Question: at which share of P replaced by Sb does the volume per atom of ZnSnP2 (I-42d) reach 31.62 Å³, within 0.40 Å³? Calculations with HSE06 in the unnamed code answer it. The set of possible settings is fixed. It consists of 0, 25, 50, 75 and 100 %.

The first run is at 0 %. It gives 22.79 Å³. The first run used a setting at one end of the range. Its result was too low. Only settings on one side remain. The next run uses 25 % and gives 24.77 Å³. The step was in the right direction. It was too small. At 75 % the value is 29.21 Å³. Go further in the same direction. At 100 %, the result is 31.72 Å³. The result is close enough to the target 31.62 Å³. No further run is needed.

The following table gives each run in the order it was made.

| share replaced (%) | volume per atom (Å³) |
|---|---|
| 0 | 22.79 |
| 25 | 24.77 |
| 75 | 29.21 |
| 100 | 31.72 |